The goal is an ionisation energy of 7.0 eV, within 0.1 eV, among 11 films with (001) faces. We calculate candidates one by one with r2SCAN in the unnamed plane-wave code. Earlier calculations give the mean nearest-neighbour distance for every candidate, as the following table shows.

| candidate | crystal structure | film | mean nearest-neighbour distance (Å) |
|---|---|---|---|
| Mg5Zn2O7(001) | C2/m | 13.2 Å | 2.042 |
| ZrHfO4(001) | P-42_1m | 12.9 Å | 2.002 |
| NbNiO4(001) | P2/c | 9.9 Å | 1.860 |
| SnO2(001) | Pbcn | 10.5 Å | 2.015 |
| Li2SO4(001) | P2_1/c | 7.9 Å | 1.595 |
| SiO2(001) | rutile | 8.0 Å | 1.687 |
| NaIO4(001) | I4_1/a | 11.4 Å | 1.891 |
| TaInSe2S2(001) | P2_1/c | 6.3 Å | 2.413 |
| TiO2(001) | I4_1/amd | 7.2 Å | 1.929 |
| WPbO4(001) | I4_1/a | 9.0 Å | 1.913 |
| HfTe2(001) | Fd-3m | 5.6 Å | 2.768 |

The choice of candidates follows earlier results for films with (001) faces, in which those with a larger mean nearest-neighbour distance mostly show a lower ionisation energy. We start with Mg5Zn2O7(001), which gives 4.7 eV. We need a higher result, so we take Li2SO4(001), with a smaller mean nearest-neighbour distance of 1.595 Å. The calculation gives 7.3 eV. A straight line through the last two results puts the target at a mean nearest-neighbour distance of about 1.647 Å. Of the crystals left, SiO2(001) comes nearest, with 1.687 Å. It gives 7.1 eV. So this crystal is the one we look for, found after three runs.